We ask at which pressure the lattice parameter c of InCoNi (P6_3/mmc) reaches 5.1377 Å, within 0.0080 Å, and answer with MACE-MPA-0 calculations in MACE 0.3.16. Runs are available at 0, 4, 8, 12 and 16 GPa and at no other setting.

A first calculation at 0 GPa gives 5.1896 Å.

The value so far is too high. Since pressure usually shortens the lattice parameters, the search moves to 4 GPa, which gives 5.1429 Å.

With this the search reaches 5.1377 Å within the tolerance and stops.